The question considered is which pressure brings the product of resistivity and mean free path of Cu (fcc) to 6.674 ×10⁻¹⁶ Ω m², with a tolerance of 0.005 ×10⁻¹⁶ Ω m². It is answered by PBE calculations in SIESTA 5.4.2. Results exist for the settings 0, 1.5, 3 and 4.5 GPa only. Intermediate settings were not computed.

The search begins at 0 GPa, where the result is 6.747 ×10⁻¹⁶ Ω m². A value that is too high at the outermost setting leaves only one direction open. This was the outcome of the first run, and the search continued with 1.5 GPa, which gave 6.703 ×10⁻¹⁶ Ω m². From the last two points, a linear estimate puts the target at roughly 2.5 GPa. The nearest setting is 3 GPa, where the result is 6.673 ×10⁻¹⁶ Ω m². This value lies within the tolerance of the target, and the search stops after three runs.